# Screening crystals that contain gallium for a given maximum zone-centre phonon frequency without LO shift

To find which of 10 crystals that contain gallium has a maximum zone-centre phonon frequency without LO shift of 1084.29 cm⁻¹ within 30.00 cm⁻¹, we run r2SCAN calculations in VASP, one candidate at a time.

From earlier calculations, we have the following values of mean nearest-neighbour distance for the candidates.

| candidate | mean nearest-neighbour distance (Å) |
|---|---|
| GaBN2 (R3m) | 1.6507 |
| Ga2O3 (P-3m1) | 1.9457 |
| NbGaO4 (I-4m2) | 1.9672 |
| Al2Ga2SbP3 (Pm) | 2.4011 |
| AlGaB2N4 (R3m) | 1.6633 |
| Ga2SbAs (Pmn2_1) | 2.4990 |
| GaInP2 (P-4m2) | 2.4249 |
| ZrGa (WC type) | 2.9552 |
| Al2GaB2As5 (Imm2) | 2.2888 |
| Ga3Sb2P (I-4m2) | 2.5319 |

The choice is guided by earlier results for crystals that contain gallium: those whose mean nearest-neighbour distance is larger mostly have a maximum zone-centre phonon frequency without LO shift that is lower. Starting with Ga2O3, the calculation gives 568.27 cm⁻¹. With the result below the target, we try GaBN2, whose mean nearest-neighbour distance of 1.6507 Å is smaller. Its result is 1071.85 cm⁻¹. This crystal fits the target of 1084.29 cm⁻¹, which ends the search.